**Screening crystals that contain gallium for mean nearest-neighbour distance**

Among 15 crystals that contain gallium, one with a mean nearest-neighbour distance of 2.411 Å, to within 0.030 Å, is sought. Each candidate is calculated in turn with PBEsol in VASP.

The table lists the known mean atomic mass of every candidate.

| candidate | structure | mean atomic mass (u) |
|---|---|---|
| BaZrGa2O6 | P4/mmm | 46 |
| YSc3Ga2N6 | Cm | 37 |
| GaIn5Sb6 | P-4m2 | 115 |
| Ga2InAs3 | R3 | 80 |
| MgGaInTe4 | I-4 | 103 |
| GaInAsP | I-4m2 | 73 |
| Ga2InBiP2 | P3m1 | 88 |
| Ga2InN3 | Cm | 49 |
| Al4GaSb4P | R3m | 70 |
| GaAl3N4 | R-3m | 26 |
| Al3Ga3As2N4 | P3m1 | 41 |
| Ti3Nb3Ga2 | Pmm2 | 70 |
| Ga5InSbAs2P3 | Pm | 69 |
| CeGaNi2As | I4mm | 80 |
| TiGa3In2Sb6 | Pmm2 | 101 |

Earlier results for crystals that contain gallium show that those with a higher mean atomic mass mostly have a larger mean nearest-neighbour distance. This trend guided the choice of candidates.

The first candidate is Ti3Nb3Ga2, with a mean nearest-neighbour distance of 2.583 Å. Since the value is above the target, Ga2InN3 is chosen for its lower mean atomic mass of 49 u. Its result is 1.977 Å. The last two results, joined by a straight line, point to a mean atomic mass of about 64 u. Ga5InSbAs2P3, at 69 u, is the closest left and gives 2.409 Å. This is the crystal sought. The search took three runs.